We look for a crystal among 11 films with (11-20) faces whose electron affinity is 1.1 eV, within 0.1 eV. The electron affinity is calculated with HSEsol, using VASP, for one candidate after the other. The crystal structures were relaxed beforehand with LDA, a different method from the one used for these calculations. We start from the band gap of each candidate, which earlier calculations have already provided:

```
candidate        crystal structure                    film  band gap (eV)
Al2InSb3(11-20)               P3m1                   6.6 Å            0.5
Na2YTlF8(11-20)                  –  8 Å, Tl at the surface            5.4
ScAlN2(11-20)                  R3m                   9.7 Å            3.1
NaYF4(11-20)                  R-3m                   7.7 Å            8.0
NaNbSeS(11-20)               P-6m2                   8.5 Å            0.5
BP(11-20)                 wurtzite                   6.3 Å            2.1
Hg2TeSe(11-20)                P3m1                   6.6 Å            1.8
MgSnSeS(11-20)                 R3m                   5.9 Å            2.3
Cd2TeSe(11-20)                P3m1                  11.0 Å            2.1
CdHgSeS(11-20)                 R3m                   8.4 Å            1.9
TlBiTeSe(11-20)                R3m                   8.7 Å            1.2
```

In earlier results for films with (11-20) faces, the band gap and the electron affinity mostly move in opposite directions, so a larger band gap points to a smaller electron affinity. This guides the choice. We begin with MgSnSeS(11-20). Its electron affinity comes out as 3.0 eV. That is too high. Moving to a larger band gap, we take Na2YTlF8(11-20), whose band gap is 5.4 eV. Its result is 3.8 eV. Against the rule of thumb, Na2YTlF8(11-20) took us further from the target. The band gap is clearly not the only factor, so the search continues. Since the result is above the target, we look for a larger band gap. NaYF4(11-20), at 8.0 eV, gives 1.1 eV. The search ends here, as this crystal matches what we were looking for.